Objective: a volume per atom of 8.82 Å³ ± 0.01 Å³ for Al2O3 (R-3c), reached by adjusting the pressure. Method: BLYP, run in Quantum ESPRESSO. The search is confined to 0, 2, 4 and 6 GPa, since runs are possible at these settings only.

At 0 GPa, the first calculation yields 8.97 Å³.

The result so far is too high, and pressure lowers the volume per atom. On that basis the search continues with 4 GPa, which returns 8.82 Å³. That meets the target of 8.82 Å³ within the set tolerance, so no further runs are needed.